**Which value of the biaxial strain in the (0001) plane gives InAg3 (P-3m1) the wanted volume per atom**

Using r2SCAN in VASP, we searched for the biaxial strain in the (0001) plane at which InAg3 (P-3m1) has a volume per atom of 19.153 Å³, within 0.050 Å³. Only -2.4, -1.2, 0, +1.2 and +2.4 % are available as settings for the runs.

Starting at 0 %, we obtain 18.874 Å³.

It is known that stretching a crystal usually gives it more volume. The result so far was too low, so the next setting was +2.4 %. This gave 19.422 Å³.

The linear estimate is +1.2 %. The nearest setting we can use is +1.2 %. It gives 19.152 Å³.

This lies within the tolerance, which ends the search after three runs.

The following table gives every run, in the order in which it was carried out.

| strain (%) | volume per atom (Å³) |
|---|---|
| 0 | 18.874 |
| 2.4 | 19.422 |
| 1.2 | 19.152 |